The study searches 9 crystals of space group I-4m2 for one with an effective hole mass of 2.0 mₑ, within 0.1 mₑ. We compute the effective hole mass for one candidate after another, using LDA in SIESTA. From earlier calculations, the band gap of each candidate is known:

```
candidate,band gap (eV)
Mg5TeSe4,1.9
Al2CuAsSe2,0.8
Al2CuAsTe2,0.9
Al2CuAsS2,1.0
Ga2In3P5,1.0
HfSi2SnO8,2.8
AlGa2SbAs2,0.3
MgScTe2I,0.7
ScNbSiGeO8,3.1
```

Earlier results for crystals of space group I-4m2 show that those with a larger band gap mostly have a larger effective hole mass. This guides the choice of candidates.

The search starts with AlGa2SbAs2 and yields 0.1 mₑ. The value falls short, so we move to Mg5TeSe4, with a larger band gap of 1.9 eV. It returns 0.7 mₑ. Since the value lies below the target, we choose a larger band gap and calculate ScNbSiGeO8 (3.1 eV), which gives 2.9 mₑ. A linear estimate from the last two results suggests a band gap of about 2.6 eV. Among those left, HfSi2SnO8 is closest with 2.8 eV. Its result is 2.0 mₑ. It is the crystal the search is after, so no further candidate is checked.